### Ag6AuPd (P4/mmm): adjusting biaxial strain in the (001) plane to reach a wanted density

The question is at which biaxial strain in the (001) plane the density of Ag6AuPd (P4/mmm) reaches 12.20 g/cm³, to within 0.01 g/cm³. We answer it by calculation with PBEsol in GPAW 26.7.0. It is worth stating the constraint explicitly: the only settings available for runs are -2.4, -1.6, -0.8 and 0 %.

A first run at 0 % yields 12.03 g/cm³.

The value so far is too low. Since stretching a crystal usually lowers its density, the next setting should lie on the side this indicates, and so we take -0.8 %, which gives 12.08 g/cm³.

If we draw a straight line through the last two points, it meets the target near -2.72 %. We take -2.4 %, the closest setting we have, and obtain 12.20 g/cm³.

This is within the tolerance, and the search is complete after three runs.